Using PBE in VASP 6.6.1, the volume per atom was calculated for one candidate at a time, to find which of 10 crystals of three elements reaches 25.46 Å³, within 0.60 Å³.

The table below gives the mean atomic mass of each candidate, which is known beforehand.

<table>
<tr><th>candidate</th><th>structure</th><th>mean atomic mass (u)</th></tr>
<tr><td>Al2BiAs</td><td>P3m1</td><td>84.47</td></tr>
<tr><td>SiGe4Sn</td><td>Imm2</td><td>72.89</td></tr>
<tr><td>B5SbP6</td><td>Cm</td><td>30.14</td></tr>
<tr><td>Cr6Fe6C</td><td>Fd-3m</td><td>50.70</td></tr>
<tr><td>Ta2CoMo</td><td>Heusler</td><td>129.20</td></tr>
<tr><td>LaMn5Al7</td><td>C2</td><td>46.34</td></tr>
<tr><td>YZn4Al8</td><td>I4/mmm</td><td>43.56</td></tr>
<tr><td>CaInAu2</td><td>Heusler</td><td>137.21</td></tr>
<tr><td>SrCo8P5</td><td>Pmmn</td><td>51.00</td></tr>
<tr><td>CsPbBr3</td><td>cubic perovskite</td><td>115.96</td></tr>
</table>

The choice is guided by earlier results for crystals of three elements. In these, crystals with a higher mean atomic mass mostly also have a larger volume per atom.

The first candidate is SrCo8P5, whose volume per atom comes out at 12.35 Å³. Below the target, so the search turns to a higher mean atomic mass. For CsPbBr3, with a mean atomic mass of 115.96 u, the result is 42.90 Å³. The last two results, joined by a straight line, suggest a mean atomic mass of about 78.88 u. The nearest candidate still available is Al2BiAs at 84.47 u. It gives 28.08 Å³. A straight line through the last two results puts the target at a mean atomic mass of about 78.90 u. Of the crystals left, SiGe4Sn comes nearest (72.89 u), and it gives 25.43 Å³. That settles it. This crystal is the one looked for, after four runs in total.